The aim is to find the strain along [001] under uniaxial stress at which Ag3Pd (I4/mmm) has a volume per atom of 17.188 Å³ (tolerance 0.006 Å³). Calculations were run with PBE in the unnamed plane-wave code. The available settings are limited to -1.5, 0, +1.5 and +3 %.

A first calculation at -1.5 % returns 17.078 Å³. The value so far is too low. Since stretching a crystal usually gives it more volume, the next run used +1.5 %, which gave 17.144 Å³. A straight line through the last two runs reaches the target at about +3.5 %. The nearest available setting is +3 %, which gives 17.190 Å³. As this is close enough to the target of 17.188 Å³, no further runs were needed.